Here's the question. At what strain along [001] under uniaxial stress does the transverse strain of CoNi3B2 (Fmm2) reach −0.3 %, within 0.1 %? We answer it with PBEsol calculations in VASP. The choices are -2, -1, +1 and +2 %. Those are the only settings we can run.

We start at −1 %. That gives 0.3 %. The last value was too high. We know a crystal that is stretched in one direction usually shrinks across it. That tells us the side to search. +1 % is next, and it gives −0.3 %. That is close enough to −0.3 %. The search is done after two runs.